Screening crystals that contain aluminium by band gap

Using VASP 6.6.1 with PBEsol, candidates from 8 crystals that contain aluminium are calculated one by one until the band gap matches 5.2 eV within 0.1 eV. Before these calculations, the structures had been relaxed with another method, PBE. The mean atomic mass of each candidate is already known and is listed below:

```
candidate           mean atomic mass (u)
MnCrAlSb (P2_1)                       64
LaCeAl2Si2 (Imm2)                     65
AlGaFe2 (P4/mmm)                      52
Sc3Al2N5 (Immm)                       26
TaAlO4 (Pbcn)                         45
CrAl5CuW (P4/mmm)                     54
La4Lu2ScAlO12 (Cm)                    58
Al2SiO5 (Cmcm)                        20
```

Among crystals that contain aluminium, earlier results show that a higher mean atomic mass mostly goes with a smaller band gap. We use this to choose the next candidate.

The first candidate is LaCeAl2Si2, with a band gap of 0.0 eV.

The result is too low, so the search moves to a lower mean atomic mass. For Sc3Al2N5, with 26 u, the value is 0.5 eV.

Since the result is too low, we pick a crystal with a lower mean atomic mass, namely Al2SiO5 (20 u), and get 5.3 eV.

The search among the candidates therefore ends with this crystal, whose result lies within the tolerance.